I looked for the strain along [010] under uniaxial stress that brings the density of RuSe2 (Pnnm) to 8.097 g/cm³, within 0.006 g/cm³, using PBEsol in GPAW. Only -2.4, -1.6, -0.8 and 0 % are available as settings for the runs, so intermediate values can't be checked directly.

I started at 0 % and got 7.988 g/cm³.

As the value is too low and stretching a crystal usually lowers its density, the search shifts to -0.8 %. That run gave 8.026 g/cm³.

From the last two runs, a linear estimate gives about -2.29 %. The next run is at -2.4 %, the closest setting available, and it gives 8.100 g/cm³.

This one is inside the tolerance, which ends the search.